# Searching crystals that contain magnesium for a chosen phonon-limited resistivity at 300 K

Here we have 10 crystals that contain magnesium. We want one whose phonon-limited resistivity at 300 K is 15.35 μΩ cm, give or take 0.80 μΩ cm. The runs use PBEsol in ABINIT, one candidate at a time.

Earlier calculations give the Fermi velocity of each candidate. The table below lists them.

```
candidate              mean Fermi velocity (×10⁵ m/s)
MgCuSn (half-Heusler)                            9.96
Mg2Cd (antifluorite)                             9.43
MgNiSb (half-Heusler)                            6.81
LaMg3 (Fm-3m)                                    5.38
MgSc (CsCl type)                                 3.09
MgScCu2 (Heusler)                                5.11
YMg3 (Fm-3m)                                     6.22
Mg2Zn (antifluorite)                             9.24
MgAgSn (half-Heusler)                            9.95
LaMg (CsCl type)                                 3.72
```

The Fermi velocity helps us here. In earlier results for crystals that contain magnesium, crystals with a higher Fermi velocity mostly had a lower phonon-limited resistivity at 300 K.

We begin with LaMg3 and obtain 20.56 μΩ cm. The result is too high. A crystal with a higher Fermi velocity should help. We choose MgNiSb, at 6.81 ×10⁵ m/s, and get 7.94 μΩ cm. The straight line through the last two results reaches the target at a Fermi velocity of about 5.97 ×10⁵ m/s, and YMg3 (6.22 ×10⁵ m/s) is closest among those left. It gives 14.97 μΩ cm. This is the crystal we want. It took three runs to find it.